Among 12 crystals that contain aluminium, one with a formation energy of −0.4686 eV/atom, within 0.1000 eV/atom, was sought. The formation energy was calculated for one candidate at a time with the unnamed plane-wave code at the revPBE level. The candidates are listed below together with their volume per atom, taken from earlier calculations.

```
candidate          structure  volume per atom (Å³)
Ba2TaAlO6              Fm-3m                  13.2
ScAlO3      cubic perovskite                   9.9
Li3AlGa2O6              C2/m                   9.1
AlRuO3      cubic perovskite                  10.4
BaTaAlPbO6             F-43m                  12.9
NbAl2Co                I-4m2                  14.8
NbAl2Ni                I-4m2                  15.1
AlSbO3      cubic perovskite                  10.8
NbAlMo                  P3m1                  16.7
AlBiO3      cubic perovskite                  11.1
NbAl2Pt                I-4m2                  16.1
NbAl2Ir                I-4m2                  15.7
```

In earlier results for crystals that contain aluminium, candidates with a larger volume per atom mostly showed a higher formation energy as well. The search is directed accordingly.

The calculations began with AlSbO3, whose formation energy came out as −1.6396 eV/atom.

A result below the target was obtained, so Ba2TaAlO6 was selected, having a larger volume per atom of 13.2 Å³. The calculation gave −2.8144 eV/atom.

The result for Ba2TaAlO6 moved away from the target, contrary to the rule of thumb. The volume per atom is therefore not the only factor, and the search was continued. A result below the target was obtained, so NbAlMo was selected, having a larger volume per atom of 16.7 Å³. The calculation gave −0.1709 eV/atom.

A linear estimate from the last two results placed the target at a volume per atom of about 16.3 Å³. The nearest candidate left was NbAl2Pt (16.1 Å³), which gave −0.5339 eV/atom.

The target of −0.4686 eV/atom is thus met within the tolerance, and the search is concluded after four runs.